### Tuning the lattice parameter a of Y2CdSe4 (P3m1) through the pressure

For Y2CdSe4 (P3m1), where does the lattice parameter a hit 4.6870 Å, to within 0.0030 Å, as we vary the pressure? We find out with PBE in GPAW. Keep in mind, though, that runs are possible at 0, 0.5, 1 and 1.5 GPa and nowhere in between.

Our opening run at 0 GPa yields 4.7291 Å. The value so far is too high, and since pressure usually shortens the lattice parameters, the next setting to try is 1 GPa, which gives 4.6862 Å. That result is within the tolerance, and the search ends. Exactly 4.6870 Å would come at about 0.981 GPa, interpolating between the runs.